The question for this entry: which of 10 point defects in crystals that contain zinc has a defect formation energy of 3.72 eV, within 0.10 eV? We calculate the defect formation energy with r2SCAN+D3(BJ) in the unnamed code, one candidate at a time. For each candidate, the maximum shift of a host atom is known from earlier calculations and is given in the following table.

| candidate | crystal structure | defect | max. shift of a host atom (Å) |
|---|---|---|---|
| Zn3CdHg3Te7 | R3m | Hg-on-Zn antisite (site 3 of 3), cell of 42 atoms | 0.2 |
| ZnCuO2 | P3m1 | O vacancy (site 1 of 6), cell of 47 atoms | 0.4 |
| Zn2SeS | P3m1 | Zn interstitial, cell of 37 atoms | 0.1 |
| ZnCdSn2As4 | I-4 | Sn-on-As antisite, cell of 40 atoms | 0.2 |
| Zn4SeS3 | Amm2 | Se vacancy, cell of 47 atoms | 0.7 |
| Zn2SiGeAs4 | I-4 | Si-on-Ge antisite, cell of 40 atoms | 0.1 |
| Th3LaZn2 | Fmm2 | Zn vacancy, cell of 23 atoms | 0.1 |
| MgZnCd2S4 | P3m1 | S vacancy (next to 1 Mg and 3 Zn), cell of 31 atoms | 0.8 |
| ZnHg2Te3 | C2 | Hg vacancy, −2% biaxial strain in the (100) plane, cell of 23 atoms | 0.6 |
| Zn7CdS8 | P3m1 | S vacancy (site 8 of 8), cell of 47 atoms | 0.8 |

Among point defects in crystals that contain zinc, a larger maximum shift of a host atom mostly goes with a higher defect formation energy, according to earlier results. This tells us where to look first.

First up is the O vacancy in ZnCuO2, with a result of 1.88 eV. Below target, so we go to the S vacancy in MgZnCd2S4, whose maximum shift of a host atom is larger at 0.8 Å. Result: 4.50 eV. The linear estimate says a maximum shift of a host atom of about 0.7 Å. We pick the Se vacancy in Zn4SeS3, whose maximum shift of a host atom of 0.7 Å is the closest available, and obtain 3.66 eV. The result lies within the tolerance, so this crystal is the one we wanted.